# Finding a target maximum zone-centre phonon frequency without LO shift among crystals of four elements

We have 10 crystals of four elements. We want one whose maximum zone-centre phonon frequency without LO shift is 686 cm⁻¹, give or take 20 cm⁻¹. The maximum zone-centre phonon frequency without LO shift comes from MACE-MPA-0 calculations in MACE, one crystal after another. For every candidate, we already know the mean atomic mass:

```
candidate            mean atomic mass (u)
Na2CdGeO4 (Pmm2)                       37
Cu2Au4Pd3Sb3 (P3m1)                   133
Mg4SiGe3N8 (P1)                        28
LiLaAu4Ge4 (P4mm)                     122
Sc2InCuO4 (P-6m2)                      42
Li4Ru3MoP4 (Amm2)                      46
Ni2PtTeO6 (R3)                         54
InNiAuSn (P3m1)                       122
MgZn4CdS6 (C2)                         49
TiAlWC (R3m)                           68
```

In crystals of four elements, mean atomic mass and maximum zone-centre phonon frequency without LO shift mostly move in opposite directions: a higher mean atomic mass goes with a lower maximum zone-centre phonon frequency without LO shift. Earlier results show this, and we use it here. For Ni2PtTeO6, the first candidate, the maximum zone-centre phonon frequency without LO shift is 584 cm⁻¹. This is too low. So the next crystal should have a lower mean atomic mass. We take Mg4SiGe3N8, with mean atomic mass 28 u. It gives 780 cm⁻¹. A straight line through the last two results puts the target at a mean atomic mass of about 40 u. Of the remaining candidates, Sc2InCuO4 comes nearest (42 u). It gives 697 cm⁻¹. That matches the target. The search stops here.